To find the pressure at which Cu2O (Pn-3m) has a volume per atom of 12.70 Å³ (within 0.07 Å³), I ran a series of r2SCAN calculations in VASP 6.6.1. It should be said that the calculations are restricted to 0, 4, 8 and 16 GPa.

At 8 GPa, the calculation gives 12.18 Å³. Because pressure lowers the volume per atom, and the current value is too low, the appropriate next step is 0 GPa. The run there gives 12.86 Å³. Since the target is bracketed by 0 GPa and 8 GPa, I tried 4 GPa, which lies between them, and obtained 12.49 Å³. The search ends without a suitable setting. The target of 12.70 Å³ lies between the results for 0 GPa and 4 GPa, which are neighbouring settings, but neither result falls within the tolerance. The closer of the two is 0 GPa, with 12.86 Å³. A linear interpolation between the two results reaches the target at roughly 1.7 GPa.